The task is to find, among 12 crystals of four elements, one whose density of states near the Fermi level equals 0.414 states/eV per atom within 0.030 states/eV per atom. Calculations with PBE in ABINIT are done one candidate at a time.

The table below gives the mean nearest-neighbour distance of each candidate, taken from earlier calculations.

| candidate | mean nearest-neighbour distance (Å) |
|---|---|
| Y2MgAu2Sn (P3m1) | 2.8697 |
| ZnHgBiCl (P3m1) | 2.6288 |
| Zr2VCN2 (P3m1) | 2.2085 |
| ZrInCN (P4/mmm) | 2.3168 |
| TaAlWC (R3m) | 2.3168 |
| GaInAsN (R3m) | 2.1582 |
| Li2Y2MgSn (P-6m2) | 2.9464 |
| Y2MgAg2Sn (P3m1) | 2.9081 |
| CrInCN (P4/mmm) | 2.2561 |
| Ta2MoCN2 (Amm2) | 2.0694 |
| Zr3Ti3In2C2 (P-4m2) | 2.3729 |
| HgSiBiN (P3m1) | 2.1400 |

Earlier results for crystals of four elements show a pattern. Those with a larger mean nearest-neighbour distance mostly have a higher density of states near the Fermi level. This guides the choice of candidates.

First, Ta2MoCN2 is calculated. Its density of states near the Fermi level is 0.183 states/eV per atom. This is too low. The next candidate should have a larger mean nearest-neighbour distance. We take TaAlWC, with a mean nearest-neighbour distance of 2.3168 Å. It gives 0.745 states/eV per atom. A straight line through the two latest results suggests a mean nearest-neighbour distance of about 2.1711 Å. Since GaInAsN lies nearest, at 2.1582 Å, it is calculated next. The value is 0.107 states/eV per atom. A straight line through the last two results puts the target at a mean nearest-neighbour distance of about 2.2345 Å. Of the remaining candidates, CrInCN comes nearest, at 2.2561 Å. It gives 0.500 states/eV per atom. Drawing a straight line through the last two points, we expect the target at a mean nearest-neighbour distance of roughly 2.2347 Å. We take Zr2VCN2 (2.2085 Å), the nearest remaining. The result is 0.421 states/eV per atom. This crystal meets the requirement, and the search ends.